A target band gap for CdSiGeSnO7 (P1) and the strain along [010] under uniaxial stress that yields it

Which strain along [010] under uniaxial stress gives CdSiGeSnO7 (P1) a band gap of 2.33 eV? A result within 0.01 eV counts as a hit. Runs are made with PBEsol in VASP. The calculations can be done only at -2.4, -1.2, 0, +1.2 and +2.4 %.

The first run is at 0 %. It gives 2.29 eV.

The value falls short of the target. A second run is needed to see the trend. At +2.4 % we get 2.22 eV.

A linear estimate from the last two runs points to about −1.4 %. We take the nearest setting, −1.2 %. The result is 2.31 eV.

The last two runs give a linear estimate of about −2.0 %. The nearest available setting is −2.4 %. There we get 2.33 eV.

The tolerance is met. The search took four runs in total.